### YPdBi (half-Heusler): adjusting strain along [110] under uniaxial stress to reach a target density

The aim is to find the strain along [110] under uniaxial stress at which YPdBi (half-Heusler) has a density of 8.844 g/cm³, to within 0.006 g/cm³. The runs use r2SCAN in VASP 6.6.1. We can only run the calculations at 0, +1, +2 and +3 %.

First setting: 0 %. Result: 8.964 g/cm³. Our value is too high, and stretching a crystal usually lowers its density. The search therefore moves to +1 %, where we get 8.925 g/cm³. Following a straight line through the two latest results, the target should lie near +3.1 %. The run at +3 %, the nearest setting, gives 8.842 g/cm³. That result is close enough to the target of 8.844 g/cm³, and we stop after three runs.